### Picking a crystal from crystals of space group R-3 by its minimum direct gap

Which of 9 crystals of space group R-3 had a minimum direct gap of 2.877 eV, within 0.100 eV? To find out, we calculated the minimum direct gap of one candidate at a time, using WC in Quantum ESPRESSO. As a first step, done beforehand, the crystal structures had been relaxed with r2SCAN.

To guide the search, we used the mean atomic mass, which was already known for all candidates. The table below gives it.

```
candidate  mean atomic mass (u)
RbAlC2O6                   23.2
ScSbO3                     42.9
LiAlC2O6                   15.4
LiAsF6                     24.5
Sr3WO6                     54.3
Ca3WO6                     40.0
ZnGeO3                     37.2
CsAlC2O6                   28.0
KAlC2O6                    18.6
```

Among crystals of space group R-3, a higher mean atomic mass had mostly gone together with a smaller minimum direct gap in earlier results. This pattern helped us decide which candidate to try.

We began with Ca3WO6 and obtained a minimum direct gap of 3.381 eV.

The last value was too high, so we looked for a higher mean atomic mass. With 42.9 u, ScSbO3 fit, and it gave 2.918 eV.

This crystal met the target of 2.877 eV within the tolerance, so we stopped.